This example searches 10 crystals of space group P-6m2 for a density of 4.9 g/cm³, within 0.2 g/cm³. Using MACE with MACE-MPA-0, we calculate the candidates one by one. The mean atomic mass is already known for every candidate and is listed in the table below.

```
candidate   mean atomic mass (u)
Al5Ni4Cu                      43
Ni2SbAs                       79
MgSc2C2                       28
Mn3Fe3GeSn                    65
Ti2Nb3N5                      44
NiCu3                         62
Sc2InCuO4                     42
In2Cu3Au                     103
Ni4SiGe                       56
Pd4Bi3Sb                     147
```

Earlier results for crystals of space group P-6m2 show that those with a higher mean atomic mass mostly have a higher density, and this guides the choice of candidates. For the first candidate, Ni4SiGe, the density is 8.1 g/cm³. This is too high, so a crystal with a lower mean atomic mass comes next: MgSc2C2, with 28 u. It gives 3.0 g/cm³. Joining the last two results with a straight line points to a mean atomic mass near 38 u. The closest remaining candidate is Sc2InCuO4, at 42 u, which yields 5.0 g/cm³. This matches the target within the tolerance, so this crystal is the one we were looking for.